Among 10 crystals that contain boron, one is sought whose minimum direct gap equals 2.9 eV within 0.2 eV. The candidates are calculated one after the other with rSCAN in VASP 6.6.1. All calculations use crystal structures that had previously been relaxed with PBE.

The candidates are listed below together with their known mean atomic mass.

| candidate | structure | mean atomic mass (u) |
|---|---|---|
| ScBN2 | R3m | 20.9 |
| Al2In3BN6 | Cm | 41.1 |
| CuBS2 | I-42d | 34.6 |
| AlBN2 | R3m | 16.5 |
| NbBO4 | I4_1/amd | 28.0 |
| Al3GaB2As6 | Cm | 51.8 |
| Al2In3BAs6 | Cm | 71.6 |
| LiBO2 | I-42d | 12.4 |
| GaIn2BN4 | Cm | 45.8 |
| AgBS2 | I-42d | 45.7 |

The choice is guided by earlier results for crystals that contain boron: where the mean atomic mass is higher, the minimum direct gap mostly takes a smaller value. The first crystal calculated is LiBO2, with a result of 8.2 eV. To lower the result, the search moves to a higher mean atomic mass: Al3GaB2As6, with 51.8 u, gives 0.6 eV. The last two results suggest, by a linear estimate, a mean atomic mass of about 39.9 u. Al2In3BN6 is closest among those left, at 41.1 u. It yields 1.4 eV. A straight line through the last two results puts the target at a mean atomic mass of about 21.0 u. Of the crystals left, ScBN2 comes nearest, with 20.9 u. It gives 3.0 eV. This crystal is therefore the one sought, and the search ends.